Calculations in Quantum ESPRESSO 7.5 with LDA are used here. They should find the pressure at which MoSe2 (P6_3/mmc) reaches a mean nearest-neighbour distance of 2.490 Å, within 0.001 Å. Each run must use one of the listed settings. These are 0, 1, 2 and 4 GPa.

Run one is at 0 GPa. It yields 2.503 Å. We know that pressure usually brings the atoms closer together. The current value is too high. This points to 2 GPa as the next setting. The result is 2.496 Å. By a straight line through the last two points, the target lies at about 3.7 GPa. The run at 4 GPa, the nearest setting, gives 2.490 Å. Close enough. The target of 2.490 Å is reached, and the search ends after three runs.